**Tuning the c-axis Drude plasma energy of Ti (P6/mmm) through the pressure**

At what pressure does the c-axis Drude plasma energy of Ti (P6/mmm) come to 3.21 eV, within a tolerance of 0.03 eV? This is settled by calculations at the PBE level in VASP. Calculations are, however, available only at 0, 3, 6 and 12 GPa, so the answer must be drawn from these settings alone.

The calculation at 6 GPa returns 3.39 eV. The result lies above the target, but one run cannot indicate the direction to move. A second run at 0 GPa gives 3.02 eV. On a linear estimate, the target should be met at approximately 3.1 GPa. The closest setting on offer is 3 GPa, and there the result is 3.21 eV. With the target met to within the tolerance, nothing further is required.